The question is at which share of Na replaced by Li the band gap of NaBr (rock salt) reaches 5.532 eV, within 0.040 eV. This can be answered with calculations using r2SCAN in GPAW 26.7.0. The set of settings is fixed at 0, 25, 50, 75 and 100 %, and runs outside that set are not possible.

The first run, at 0 %, gives 4.981 eV. The first run used a setting at one end of the range, and its value came out too low. That leaves only the settings on one side, so the next run uses 50 %. It gives 5.270 eV. Drawing a straight line through the last two points puts the target near 95 %. I used 100 %, the closest available setting, and got 5.837 eV. From a straight line through the two most recent results, the target should be at about 73 %. The run at 75 %, as close as possible to that, gives 5.504 eV. That falls within the tolerance around the target, which ends the search.